## A crystal with a chosen elastic constant C12 from among crystals that contain nickel

This section follows a search among 12 crystals that contain nickel for an elastic constant C12 of 275.6 GPa, within 3.0 GPa, in which the candidates are calculated one at a time with PBEsol in VASP. For each of the candidates, the formation energy has been determined in previous calculations. The values are as follows.

| candidate | formation energy (eV/atom) |
|---|---|
| ZnNi (CsCl type) | -0.26 |
| NiPt2Re (P4/mmm) | 0.11 |
| MnNi (CsCl type) | 0.04 |
| CoNiPt (P3m1) | 0.01 |
| TaNiSi4 (R-3m) | -0.28 |
| ScNiP (half-Heusler) | -1.11 |
| NiAs2O6 (P-31m) | -1.17 |
| ZrNiSi4 (R-3m) | -0.49 |
| CoNi (P4/mmm) | 0.01 |
| AlNi3 (Cu3Au type) | -0.45 |
| Ni6Cu2C (Fm-3m) | 0.00 |
| Al3Ni2Ru (P-3m1) | -0.66 |

The candidates are chosen with a rule drawn from earlier results for crystals that contain nickel, in which those with a higher formation energy have mostly shown a higher elastic constant C12.

For the first candidate, Al3Ni2Ru, the elastic constant C12 is found to be 137.4 GPa. As the last result is too low, we move to MnNi, whose formation energy is higher at 0.04 eV/atom, and obtain 166.0 GPa. The value is below the target, and the next candidate is therefore NiPt2Re, whose formation energy of 0.11 eV/atom is higher. Its result is 277.4 GPa. This is the crystal that was sought, and the search ends here.